Target: a density of 9.796 g/cm³ for HfO2 (P4_2/nmc), tolerance 0.040 g/cm³. Variable: biaxial strain in the (001) plane. Calculations: PBE in GPAW 26.7.0. The accessible settings are limited to 0, +1.5, +3 and +4.5 %.

The first run, at 0 %, gives 10.286 g/cm³. Status: too high. Because stretching a crystal usually lowers its density, the search moves to +1.5 %, which yields 10.041 g/cm³. The last two runs, joined by a straight line, give an estimate of about +3.0 %. The next run is at +3 %, the nearest setting available, and gives 9.795 g/cm³. This is within tolerance of the target, and the search ends.